Among 10 crystals that contain indium, a crystal with a band gap of 0.90 eV, within 0.06 eV, is sought. Candidates are calculated one after the other with optB88-vdW in CP2K 2026.2. All calculations were performed on structures previously relaxed with PBE. Each candidate is listed below with its mean atomic mass, which was known beforehand.

| candidate | structure | mean atomic mass (u) |
|---|---|---|
| ScGaInN3 | C2/c | 45.25 |
| In2O3 | Ia-3 | 55.53 |
| In2PN | P3m1 | 68.66 |
| Al2Ga3InN6 | Cm | 38.50 |
| Sc4AlInN6 | Pmmn | 33.81 |
| Ti12Al3InN4 | Im-3m | 41.31 |
| GaIn2SbAs2 | P-3m1 | 95.16 |
| YSc2In2N5 | R-3m | 47.85 |
| Al3InAs4 | R3m | 61.93 |
| Al3InSbAs3 | R3m | 67.79 |

Among crystals that contain indium, a higher mean atomic mass has mostly been found together with a smaller band gap in earlier results. The choice of the next candidate is guided by this.

A first calculation was made for Al3InAs4, giving 0.77 eV. The value is too low. The search moves to a lower mean atomic mass. For YSc2In2N5, with 47.85 u, the result is 1.37 eV. The linear estimate based on the last two results is a mean atomic mass of about 58.88 u. Since In2O3, with 55.53 u, comes nearest among the remaining candidates, it was chosen, and 0.91 eV was found. This is the crystal that was looked for, and no further candidates are examined. In total, three runs were required.